## Finding the biaxial strain in the (110) plane that gives AlSb (zinc blende) the wanted minimum direct gap

Question: at which biaxial strain in the (110) plane does AlSb (zinc blende) reach a minimum direct gap of 0.853 eV, to within 0.060 eV? The answer comes from PBE calculations run in VASP 6.6.1. Keep in mind that results exist only at -1.5, 0, +1.5 and +3 %.

The search begins at 0 %, with a result of 1.256 eV.

Too high so far. To see which way the value moves, we add a run at +3 %, which gives 0.682 eV.

Going by a straight line through the last two runs, the target should be at about +2.1 %. Running at the nearest setting, +1.5 %, gives 0.975 eV.

The results for +1.5 % and +3 % bracket the target of 0.853 eV, and there is no setting between them. Neither is within the tolerance, so the search stops without a match. The nearest result is 0.975 eV, from +1.5 %. Connecting the two results by a straight line, the target is met at about +2.1 %.